**Searching crystals of space group Cm for a given density**

I have 9 crystals of space group Cm to choose from and want one with a density of 6.329 g/cm³, within 0.060 g/cm³. The density is calculated with PBE+D3 in SIESTA, candidate by candidate.

The following list shows the mean atomic mass of all candidates, which is available before the search begins.

| candidate | mean atomic mass (u) |
|---|---|
| Cd4Hg3Te6Se | 135.43 |
| AlGaIn2N4 | 47.80 |
| In3Sb3Te5SeS3 | 101.53 |
| AlGa5P6 | 46.79 |
| AlGa5Sb6 | 92.18 |
| AlGa5N6 | 38.30 |
| AlGa5As6 | 68.76 |
| BiSb3Te3Se3 | 119.40 |
| Mg3Cd4Te6Se | 97.65 |

Among crystals of space group Cm, a higher mean atomic mass mostly goes with a higher density, as earlier results show. This tells me which candidate to try. I start with Cd4Hg3Te6Se, whose density comes out as 6.580 g/cm³. To bring the value down, I go to a crystal with a lower mean atomic mass: BiSb3Te3Se3 (119.40 u). It gives 6.368 g/cm³. So this is the crystal the search was after, and I stop here.